Problem: find the strain along [111] under uniaxial stress for which the density of Fe4Co3Pd (Im-3m) is 9.247 g/cm³, within 0.010 g/cm³. Method: calculations with LDA, carried out in VASP. Only the settings -1.5, 0, +1.5 and +3 % are available for the runs, so the answer has to be one of these.

A first run is made at 0 %, and it gives 9.355 g/cm³. It is known that stretching a crystal usually lowers its density. Since the value so far is too high, this points the search toward +1.5 %, and that setting gives 9.288 g/cm³. A straight line through the last two runs reaches the target at about +2.4 %. The nearest available setting is +3 %, which gives 9.220 g/cm³. No setting meets the target. The target of 9.247 g/cm³ falls between the results for +1.5 % and +3 %, two neighbouring settings, yet both miss it by more than the tolerance. The nearest result comes from +3 %, at 9.220 g/cm³, and a straight line between the two gives roughly +2.4 %.